## Search over biaxial strain in the (0001) plane for a set in-plane stress of Lu2YSc3O9 (P3m1)

Question: at which biaxial strain in the (0001) plane does the in-plane stress of Lu2YSc3O9 (P3m1) reach -7.6 GPa, within 1.0 GPa? Calculations with PBEsol in VASP 6.6.1 are used to find out. Runs can be done only at -3, -1.5, +1.5 and +3 %.

At +3 % the result is 8.0 GPa.

So far the value is too high. Known from physics: more stretching needs more tensile stress. Next run uses +1.5 % and gives 4.3 GPa.

Drawing a straight line through the two latest results points to roughly -3.3 %. At -3 %, the nearest setting, the value is -9.8 GPa.

Between -3 % and +1.5 % the value must cross the target. At -1.5 % the result is -4.7 GPa.

Neighbouring settings -3 % and -1.5 % bracket -7.6 GPa, and neither result is within the tolerance. So no setting is found. -3 % comes closest with -9.8 GPa. Interpolating linearly gives about -2.4 % for the target.